We run GPAW with PBE on BaSr2MgGe2O8 (P-3m1) and change the biaxial strain in the (0001) plane until the band gap lands on 3.90 eV, within 0.01 eV. The runs are limited to -4.5, -3, -1.5 and 0 %, and nothing in between.

At -1.5 %, our first calculation gives 3.83 eV. We need a higher value but can't tell the direction from one run, so we check 0 %. It gives 3.76 eV. We take a linear estimate through the last two runs: about -3.0 %. The nearest available setting, -3 %, gives 3.88 eV. The value moves toward the target without reaching it. We step further to -4.5 % and get 3.90 eV. This one lands close enough to 3.90 eV, inside the tolerance, and the search ends.

Let's put every run in one table, in the order we made them.

\begin{tabular}{lr}
\hline
strain (\%) & band gap (eV) \\
\hline
-1.5 & 3.83 \\
0 & 3.76 \\
-3 & 3.88 \\
-4.5 & 3.90 \\
\hline
\end{tabular}